Which of 8 crystals that contain oxygen has a maximum zone-centre phonon frequency without LO shift of 813.28 cm⁻¹, within 10.00 cm⁻¹? To find out, we calculate the maximum zone-centre phonon frequency without LO shift for one candidate after another with r2SCAN in the unnamed code.

We start from the mean nearest-neighbour distance of each candidate, which earlier calculations provide, as shown in the following table.

| candidate | mean nearest-neighbour distance (Å) |
|---|---|
| MgZnSi2O6 (R3) | 1.8108 |
| Bi4TeSO4 (Cmmm) | 2.5260 |
| TiGeO4 (Pmc2_1) | 1.8095 |
| LaBiO4 (C2/c) | 2.1214 |
| AgBiO2 (C2/c) | 2.2094 |
| Ag2O (Pn-3m) | 2.0597 |
| Ba2ZrNbO6 (Fm-3m) | 2.2238 |
| Zr3HfO8 (P-42m) | 2.0661 |

Earlier results for crystals that contain oxygen show that those with a larger mean nearest-neighbour distance mostly have a lower maximum zone-centre phonon frequency without LO shift, and this guides which candidate to try next.

1. Starting with Ag2O, the maximum zone-centre phonon frequency without LO shift is 549.02 cm⁻¹.
2. Below target. The next choice is TiGeO4, with a smaller mean nearest-neighbour distance of 1.8095 Å. Its result is 903.64 cm⁻¹.
3. A linear estimate based on the last two results points to a mean nearest-neighbour distance of about 1.8733 Å. Among the candidates still open, MgZnSi2O6 (1.8108 Å) is nearest, giving 794.57 cm⁻¹.

The search is closed without a match. In the course of three runs, the computed results and the search rule together indicated that the crystal we want should have a mean nearest-neighbour distance between 1.8095 Å and 1.8108 Å, yet none of the candidates still left to try has a mean nearest-neighbour distance in that span. The closest we came was with MgZnSi2O6, at 794.57 cm⁻¹.